**Selecting from crystals of space group P6_3/mcm by maximum zone-centre phonon frequency without LO shift**

We have 10 crystals of space group P6_3/mcm and want one with a maximum zone-centre phonon frequency without LO shift of 185.30 cm⁻¹, allowing 10.00 cm⁻¹. Calculations with PET-MAD-S 1.6 in UPET are made for one candidate at a time. The volume per atom of each candidate is known from earlier calculations and is listed below.

\begin{tabular}{lr}
\hline
candidate & volume per atom (Å³) \\
\hline
Zr5Bi4 & 23.921 \\
Y5Si3B & 22.625 \\
La5Pb3 & 35.223 \\
Ti3Nb2Al3 & 17.432 \\
Li2AgF3 & 10.779 \\
Zr5As4 & 18.978 \\
La5Sn3 & 34.418 \\
La5In3 & 34.147 \\
La5Sb3 & 33.193 \\
Y5Si3Ge & 23.746 \\
\hline
\end{tabular}

A useful guide comes from earlier results for crystals of space group P6_3/mcm. Those with a larger volume per atom mostly have a lower maximum zone-centre phonon frequency without LO shift, so we pick candidates with this in mind. Starting with Li2AgF3, we obtain 533.52 cm⁻¹. The result is above the target. We therefore try La5Sb3, with a larger volume per atom of 33.193 Å³, and obtain 131.35 cm⁻¹. Too low, then, and so the next candidate should have a smaller volume per atom. We take Zr5Bi4 (23.921 Å³) and find 213.92 cm⁻¹. After three runs, the search ends without a match. Taken together, the results so far and the rule that guided the search place the wanted crystal at a volume per atom between 23.921 Å³ and 33.193 Å³, yet none of the untried candidates falls in that range. The closest result was that of Zr5Bi4, at 213.92 cm⁻¹.